For Sn3Se2S4 (single layer), which biaxial strain in its plane gives a minimum direct gap of 1.34 eV? Within 0.01 eV is close enough. Calculations with r2SCAN in GPAW will tell. Only a fixed set of settings is allowed: 0, +0.75, +1.5 and +3 %.

To begin, we take +3 %. This yields 1.43 eV. The first setting was the outermost one available. Its value was too high. So the remaining choices all lie on one side. We try +0.75 % next and obtain 1.37 eV.

Fit a straight line to the last two points. It meets the target at about -0.38 %. So the next run is at 0 %, the nearest setting, and gives 1.34 eV. The result falls within the tolerance. No further runs are needed.